## Which of the crystals of space group P3_221 has the wanted minimum direct gap

Using rev-vdW-DF2 in CP2K, we calculate the minimum direct gap of 8 crystals of space group P3_221 one by one until we find a minimum direct gap of 0.9 eV within 0.1 eV.

Below is the mean atomic mass of each candidate, known before the search starts.

```
candidate  mean atomic mass (u)
SiO2                       20.0
HgTe                      164.1
HgSe                      139.8
HgS                       116.3
O                          16.0
Se                         79.0
S                          32.1
Te                        127.6
```

Earlier results for crystals of space group P3_221 show that those with a higher mean atomic mass mostly have a smaller minimum direct gap. We use this to decide which candidate to try next.

1. Our first candidate, O, gives 3.5 eV.
2. That is too high, so the next candidate has a higher mean atomic mass: Se, with 79.0 u. It gives 0.9 eV.

We have found the crystal we were looking for, after two runs.